Which of 13 films with (10-10) faces has an ionisation energy of 4.913 eV, within 0.060 eV? The ionisation energy is calculated for one candidate at a time, with PBEsol in VASP. The band gap of each candidate, known from earlier calculations, is listed in the following table.

```
candidate	crystal structure	film	band gap (eV)
Mg3Zn2CdTe6(10-10)	P31m	6.7 Å	2.28
Al2GaB3N6(10-10)	P31m	4.3 Å	1.82
ZnSnF6(10-10)	R-3	6.0 Å	2.45
CdTe(10-10)	P3_121	9.1 Å	0.59
InAs(10-10)	wurtzite	7.4 Å	0.81
Sc2GaN3(10-10)	P-3m1	10.8 Å	1.07
Cd2SeS(10-10)	P6_3mc	11.0 Å	0.87
HgTe(10-10)	wurtzite	16.0 Å	0.18
MgZnSe2(10-10)	P6_3mc	10.6 Å	1.44
InP(10-10)	wurtzite	3.6 Å	1.75
Mg3ZnO4(10-10)	–	12 Å, Zn at the surface	2.14
AgCl(10-10)	wurtzite	7.3 Å	1.40
BN(10-10)	wurtzite	8.8 Å	3.69
```

For films with (10-10) faces, earlier results indicate that the band gap and the ionisation energy mostly rise together. Candidates were therefore chosen on this basis.

For the first candidate, HgTe(10-10), a value of 4.841 eV is found.

With the result too low, InAs(10-10) is taken next, as its band gap of 0.81 eV is larger. It gives 4.916 eV.

The target of 4.913 eV is matched within the tolerance by this crystal, and the search was closed after two runs.